## A target density among crystals of space group R-3m that contain silver

We calculate the density of 11 crystals of space group R-3m that contain silver one by one with MACE-MPA-0 in MACE 0.3.16 until one reaches 6.339 g/cm³ within 0.200 g/cm³. The table below lists the known mean atomic mass of every candidate.

```
candidate   mean atomic mass (u)
In3AgO2                     80.7
Ag                         107.9
Mg2ZnAg3                    72.9
InAgS2                      71.7
Al4Ag                       43.2
FeAg                        81.9
La2AgAu4Pb                 172.6
Co2Ag3                      88.3
Na7AgO4                     27.7
AgSnBi                     145.2
SrAg4P2                     83.0
```

The choice follows a trend from earlier results for crystals of space group R-3m that contain silver: where the mean atomic mass is higher, the density is mostly higher as well. We begin with SrAg4P2, which gives 6.836 g/cm³. To bring the result down, we take a crystal with a lower mean atomic mass, namely Mg2ZnAg3 at 72.9 u. Its result is 6.400 g/cm³. This crystal is the one the search looks for, so it ends here.